## Step by step: choosing the biaxial strain in the (001) plane for a wanted volume per atom in TiO2 (I4_1/amd)

The task was to find the biaxial strain in the (001) plane that brought the volume per atom of TiO2 (I4_1/amd) to 11.33 Å³, within 0.02 Å³. Each run was a Buckingham calculation done in LAMMPS. We could only run calculations at -1.6, -0.8, 0, +0.8 and +1.6 %, so we limited the search to these settings.

As a starting point we chose +1.6 %. The result was 11.54 Å³.

At this point the value was too high. We knew that stretching a crystal usually gives it more volume, so we chose 0 % as the next setting, on the side that this pointed to. It gave 11.34 Å³. Since this was close enough to the target of 11.33 Å³, no further runs were needed.